Objective: find the share of Sn replaced by Sb at which the density of InAuSn (Amm2) reaches 9.87 g/cm³ within 0.01 g/cm³. Each run is a PBEsol calculation in VASP. Runs are available only at the following settings: 0, 25, 50, 75 and 100 %.

Run 1, at 0 %: 9.93 g/cm³. Run 1 was made at an extreme setting, and its result was too high. The search therefore continues on one side only, with 25 %. Result: 9.87 g/cm³. This value lies within the tolerance around the target of 9.87 g/cm³, so the search stops here.